## Search over pressure for a target volume per atom of Ti5Te4 (I4/m)

Calculations (PBEsol, GPAW) are used to find at which pressure the volume per atom of Ti5Te4 (I4/m) equals 20.43 Å³, to within 0.02 Å³. The available settings are limited to 0, 0.5, 1 and 1.5 GPa.

The search begins at 0 GPa, which gives 20.55 Å³.

The value so far is too high. Since pressure lowers the volume per atom, the next setting was taken on the side this indicates: 0.5 GPa, which gave 20.42 Å³.

This meets the target of 20.43 Å³ within the tolerance. No further runs were made.

The interpolated setting for 20.43 Å³ is about 0.462 GPa.